The target is a maximum atomic spin moment of 2.991 μB, within 0.100 μB. There are 15 crystals that contain platinum to choose from. Candidates are calculated one by one, using PBEsol in VASP.

The mean nearest-neighbour distance of every candidate is known from earlier calculations. Here they are.

| candidate | structure | mean nearest-neighbour distance (Å) |
|---|---|---|
| Ni5Pd2Pt | Cmmm | 2.539 |
| FeCo2Pt | C2/m | 2.508 |
| Al7Co3Ni2Pt2 | P2/m | 2.481 |
| Fe2CoNi3Pt2 | Pmmm | 2.549 |
| CoNi4Cu2Pt | P3m1 | 2.456 |
| Co2Pt2GePb | P-6m2 | 2.523 |
| DyPt2Si2 | P4/nmm | 2.552 |
| FeCoPdPt | Pmmm | 2.634 |
| Fe3Co3Ni5Pt | Pm | 2.433 |
| Ni3Pt | Pmmm | 2.470 |
| MnNi9PtRu | P4mm | 2.481 |
| Co2NiPt | P4mm | 2.438 |
| MnNi2Pd2Pt3 | Cmmm | 2.659 |
| FePd2Pt | Pmmm | 2.664 |
| MnGaNiPt | F-43m | 2.577 |

Earlier results cover crystals that contain platinum. In them, the maximum atomic spin moment is mostly larger where the mean nearest-neighbour distance is larger. This helps decide which candidate to try. The first calculation is for Co2NiPt. It gives a maximum atomic spin moment of 1.844 μB. The value falls short. So the search moves to a larger mean nearest-neighbour distance. Next is FeCo2Pt, with 2.508 Å. It yields 2.702 μB. A linear estimate from the last two results gives a mean nearest-neighbour distance of about 2.532 Å. Ni5Pd2Pt is nearest among those left. Its mean nearest-neighbour distance is 2.539 Å, and it gives 0.744 μB. This step went the wrong way. Ni5Pd2Pt was chosen for its mean nearest-neighbour distance, but the result moved away. The mean nearest-neighbour distance alone does not decide. The search continues. Since the value is too low, MnNi2Pd2Pt3 follows, its mean nearest-neighbour distance being larger at 2.659 Å. It yields 3.432 μB. Draw a straight line through the last two results. It reaches the target near a mean nearest-neighbour distance of 2.639 Å. The closest remaining candidate is FeCoPdPt, with 2.634 Å. Its result is 2.984 μB. The search ends here. This crystal is the one sought.